# Selecting a crystal from crystals that contain oxygen by its shear modulus

We search 11 crystals that contain oxygen for a crystal with a shear modulus of 40.3 GPa, accepting deviations up to 3.0 GPa. Each candidate is calculated separately with PBEsol in VASP.

Earlier calculations provide the formation energy for every candidate, and these values are collected in the table below.

\begin{tabular}{lrr}
\hline
candidate & structure & formation energy (eV/atom) \\
\hline
YTiO3 & cubic perovskite & -3.1151 \\
ZnIn4CdO8 & F-43m & -1.5547 \\
MgZnCdO3 & P-3m1 & -1.7252 \\
HgNO3 & R3m & -0.2531 \\
K2TaNbO6 & Fm-3m & -2.7011 \\
MgAl2O4 & spinel & -3.0957 \\
MnGa2O4 & spinel & -1.8219 \\
NaSbO2 & R-3m & -1.2893 \\
CdO & P4\_2/mnm & -0.9980 \\
Rb2BaMgP2O8 & P-3m1 & -2.6197 \\
ZnCdO2 & R3m & -1.2012 \\
\hline
\end{tabular}

The choice of candidate follows a trend seen in earlier results for crystals that contain oxygen: where the formation energy is higher, the shear modulus is mostly lower.

As the first candidate we take MgAl2O4. Its shear modulus comes out at 98.4 GPa. Because the last result is too high, we move to ZnIn4CdO8, whose formation energy of -1.5547 eV/atom is higher. The calculation yields 50.5 GPa. From the last two results on a straight line, the target lies at about -1.2266 eV/atom in formation energy. The run on ZnCdO2 (-1.2012 eV/atom) gives 24.0 GPa. The straight line through the last two results hits the target near -1.4186 eV/atom in formation energy. Of the crystals left, NaSbO2 is nearest, with -1.2893 eV/atom. It comes out at 40.9 GPa. This lies within the tolerance around the target of 40.3 GPa, so this crystal is the one sought, found after four runs.